We ask at which biaxial strain in the (100) plane the mean nearest-neighbour distance of SiO2 (Pccn) reaches 1.628 Å, within 0.001 Å. We answer this with PBEsol calculations in GPAW. Calculations are available only at 0, +1, +2 and +3 %.

At 0 %, the first calculation yields 1.624 Å.

The current result is too low. It is known that stretching a crystal usually moves its atoms apart. This points to +1 %, which yields 1.628 Å. It matches 1.628 Å within the tolerance. The search ends after two runs.